# Adjustment of biaxial strain in the (11-20) plane to reach a chosen minimum direct gap for AlBP2 (R3m)

For AlBP2 (R3m), the biaxial strain in the (11-20) plane is sought at which the minimum direct gap comes to 1.809 eV, with a tolerance of 0.009 eV. Each run uses GLLB-SC as implemented in GPAW. Structural relaxation preceded the calculations and was carried out with PBEsol. The available runs are restricted to the settings -1.5, -1, -0.5 and 0 %.

A first calculation at −1 % gives 1.888 eV.

This is above the target, and a single run does not show in which direction to move. A second run is therefore made at −1.5 %. It gives 1.815 eV. The value is within the tolerance of the target, so the search stops here, after two runs in total.